## A search for a set density across crystals that contain carbon

The task is to find which of 13 crystals that contain carbon has a density of 6.27 g/cm³, within 0.40 g/cm³. We calculate the density one candidate at a time with PBEsol in SIESTA.

The mean atomic mass is known beforehand for each candidate:

\begin{tabular}{lr}
\hline
candidate & mean atomic mass (u) \\
\hline
Si3CO8 (Cmmm) & 19 \\
Zr2HfCN2 (Immm) & 67 \\
NbW2CN2 (Amm2) & 83 \\
TiTa2NbC4 (C2/m) & 69 \\
NbVCN (P-6m2) & 42 \\
Ge4Sn3C3 (Cm) & 68 \\
Ti2AlC (P6\_3/mmc) & 34 \\
ZrC (zinc blende) & 52 \\
HfTa2WC4 (R3m) & 97 \\
Zr4HfC2O3 (R-3m) & 62 \\
TiWPC (P-6m2) & 69 \\
La2BC3 (Amm2) & 54 \\
Ge2Pb9C (P3m1) & 169 \\
\hline
\end{tabular}

Earlier results for crystals that contain carbon show that a higher mean atomic mass mostly goes with a higher density. This guides the choice of the next candidate.

1. The search begins with Zr4HfC2O3. Its density comes out at 8.35 g/cm³.
2. Too high. The next choice is NbVCN, with a lower mean atomic mass of 42 u, and it returns 6.13 g/cm³.

This crystal fits the target of 6.27 g/cm³, and the search stops here.